## Solving for the biaxial strain in the (010) plane at which Si5C7 (Cm) reaches a target in-plane stress

Task: find the biaxial strain in the (010) plane that brings the in-plane stress of Si5C7 (Cm) to 2.1 GPa. The result may deviate by 0.2 GPa. We compute with SevenNet-l3i5 in SevenNet 0.13.0. Only the following settings can be computed: -1, -0.5, +0.5 and +1 %.

The search begins at −0.5 %. This gives −1.1 GPa.

The value so far is too low. We know that more stretching needs more tensile stress. The next setting is therefore +1 %. It gives 2.2 GPa.

This is within the tolerance. The search ends.